Using MACE with MACE-MPA-0, the longitudinal speed of sound is calculated for one candidate at a time, to find which of 10 crystals that contain silicon has a value of 7.0 km/s, within 0.1 km/s. The following table shows the volume per atom of the candidates, which is known from earlier calculations.

| candidate | structure | volume per atom (Å³) |
|---|---|---|
| VWSi3Ge | Amm2 | 13.6 |
| ZrTiSiSnO8 | P-1 | 11.1 |
| Ni2PdSi6 | I4/mmm | 14.5 |
| ZrTa2Si6 | C222 | 15.0 |
| BaZrAl4Si3Ge | Pm | 21.2 |
| Zr2TiWSi4 | Pm | 16.0 |
| ZrTiV4Si12 | P2 | 13.5 |
| SiGeSn2O8 | Cmm2 | 10.6 |
| Zr3HfSi4 | Pm | 17.4 |
| ZrHfTi2Si8 | Cm | 15.4 |

For crystals that contain silicon, previous calculations suggest that a larger volume per atom usually goes together with a smaller value of the longitudinal speed of sound. The search made use of this trend.

Zr3HfSi4 is calculated first, with a result of 6.5 km/s. This is too low, so the next candidate has a smaller volume per atom: Zr2TiWSi4, with 16.0 Å³. It gives 6.3 km/s. Here the rule of thumb fails, because the result for Zr2TiWSi4 moved away from the target. The volume per atom alone does not decide the outcome, so the search continues. Since the result is below the target, a crystal with a smaller volume per atom is chosen next. This is VWSi3Ge, whose volume per atom is 13.6 Å³, and it gives 7.0 km/s. Since this lies within the tolerance, this crystal is the one being searched for.